Selecting from crystals that contain tin by formation energy

Among 10 crystals that contain tin, the aim is a formation energy of −0.7094 eV/atom within 0.0700 eV/atom. Candidates are calculated one after another with MACE-MPA-0 in MACE.

Earlier calculations give the following values of mean nearest-neighbour distance for the candidates.

```
candidate           mean nearest-neighbour distance (Å)
YNbNi2Sn2 (R3m)                                    2.57
ZnAu2Sn2Pb (R3m)                                   2.82
TiSnO4 (Pmmm)                                      2.01
CaSn (Cmcm)                                        3.11
LaIn2Sn (P4/mmm)                                   3.34
TiV3Co8Sn4 (Pm-3m)                                 2.60
ZnSnO2 (I4mm)                                      2.13
LaNbSn2O6 (P4/mmm)                                 2.25
KBa2Na3Sn2O8 (P1)                                  2.26
La4Sn2Pb (I-42d)                                   3.27
```

In earlier results for crystals that contain tin, those with a larger mean nearest-neighbour distance were mostly the ones with a higher formation energy. This is used to pick the next candidate. First comes LaIn2Sn, whose formation energy comes out as −0.5519 eV/atom. Since the result is too high, the next candidate has a smaller mean nearest-neighbour distance. La4Sn2Pb, with 3.27 Å, gives −0.7387 eV/atom. With this crystal found, the search is complete after two runs.